Determination of the strain along [11-20] under uniaxial stress at which CdBr2 (R-3m) attains a prescribed minimum direct gap

The following question is considered: at which strain along [11-20] under uniaxial stress is a minimum direct gap of 2.904 eV obtained for CdBr2 (R-3m), within 0.010 eV? It is answered by calculations with PBE+D3(BJ) in GPAW with local orbitals. The settings open to calculation are restricted to 0, +1.5, +3 and +4.5 %.

A value of 2.968 eV results from the first run, at 0 %. A value that is too high was obtained in the first run, which used the end point of the range of settings. The remaining settings all lie on one side of it, and +3 % is taken next. It gives 2.837 eV. A linear estimate from the last two runs places the target at about +1.5 %. The run is therefore made at +1.5 %, the nearest available setting, and yields 2.905 eV. This is within the tolerance, and the search ends.